Calculations with PBE in VASP are used to find, among 8 indium-doped crystals that contain phosphorus, one whose substitution energy is 0.855 eV within 0.040 eV. Candidates are taken one at a time. Values of the change in volume per atom for all candidates, obtained in earlier calculations, are collected in the table below.

```
candidate	crystal structure	defect	change in volume (%)
Ga2BP3	Pm	In-doped, cell of 24 atoms	2.4
Al3GaPN3	P3m1	In-doped, cell of 32 atoms	1.7
Zn2HgSn3P6	P-4m2	In-doped, cell of 24 atoms	-0.1
AlGa3AsP3	Amm2	In-doped, cell of 32 atoms	1.6
CdSnP2	R3m	In-doped, cell of 28 atoms	-0.5
Mg2CdAsP	P3m1	In-doped, cell of 30 atoms	1.1
Al4AsP3	R3m	In-doped, cell of 32 atoms	1.5
KZnP	P6_3/mmc	In-doped, −1% biaxial strain in the (0001) plane, cell of 24 atoms	1.8
```

For indium-doped crystals that contain phosphorus, previous results indicate that the change in volume per atom and the substitution energy tend to rise together, a larger change in volume per atom mostly accompanying a higher substitution energy. The next candidate is chosen with this in mind. First, In-doped Ga2BP3 is calculated, giving a substitution energy of 1.174 eV. This is too high, so the next candidate has a smaller change in volume per atom: In-doped KZnP, with 1.8 %. It gives 1.442 eV. This goes against the rule of thumb: In-doped KZnP lies further from the target, showing that change in volume per atom is not the whole story. The search goes on. Since the result exceeds the target, In-doped Al4AsP3 is chosen next for its smaller change in volume per atom of 1.5 %. Its value is 0.873 eV. Being within the tolerance, this crystal satisfies the search, and no further candidates are examined.